We want the thickness of a film with (110) faces that brings the band gap of AlN (zinc blende) to 2.72 eV, to within 0.04 eV. Calculations with PBEsol in VASP are used to find it. Only the settings 4.6, 9.3, 13.9 and 18.6 Å can be used for runs.

At 4.6 Å, the first calculation gives 1.61 eV. With the first result too low and the first setting already at the edge of the range, there is only one direction left to search. Running 13.9 Å next gives 2.64 eV. We moved in the right direction but are not there yet. Going further, to 18.6 Å, gives 2.74 eV. This meets the target within the tolerance, and the search is complete after three runs.